Goal of this search: an in-plane stress of 12.69 GPa for Si3N4 (P6_3/m), with a tolerance of 1.00 GPa. The setting varied is biaxial strain in the (0001) plane. Calculations use LDA in VASP. For this search, the available settings are -2.4, -1.2, +1.2 and +2.4 %. Values in between cannot be calculated.

The search begins at +1.2 %, with a result of 6.67 GPa.

We know that more stretching needs more tensile stress. The current value is too low. This points to +2.4 % as the next setting. The result is 12.98 GPa.

It meets the tolerance. In total the search took two runs.